This section shows how to search a set of 10 crystals that contain barium for a minimum direct gap of 0.877 eV, within 0.100 eV. The minimum direct gap of each candidate is calculated in turn with PBEsol in VASP 6.6.1. The geometry of each crystal was fixed in advance by a relaxation with r2SCAN.

To guide the search we use the mean atomic mass, which is known for each candidate and shown in the following table.

| candidate | structure | mean atomic mass (u) |
|---|---|---|
| Ba2NbBiO6 | Amm2 | 67.25 |
| Ba2TiPbO6 | Amm2 | 62.57 |
| Ba4CaSn5O15 | P4/mmm | 56.92 |
| Ba3BPO7 | P6_3mc | 47.15 |
| Ba3Zr2O7 | I4/mmm | 58.87 |
| BaCd2P2 | P-3m1 | 84.82 |
| Ba2SrTi3O9 | Cmmm | 43.32 |
| BaZrO3 | I4/mcm | 55.31 |
| Ba3SrH6Se12N2 | P-6 | 61.72 |
| Ba3Zr2S7 | I4/mmm | 68.24 |

Earlier results for crystals that contain barium show that those with a higher mean atomic mass mostly have a smaller minimum direct gap. We use this trend to guide our choice.

1. For the first run we choose Ba3BPO7, and obtain 3.478 eV.
2. We are above the target, so we look for a higher mean atomic mass. The choice falls on Ba3Zr2S7, with 68.24 u, which gives 0.734 eV.
3. From a straight line through the last two results we estimate a mean atomic mass of about 67.14 u. The best match among the remaining crystals is Ba2NbBiO6 (67.25 u), for which we find 0.866 eV.

This crystal therefore meets the target of 0.877 eV, and the search is complete. It took three runs.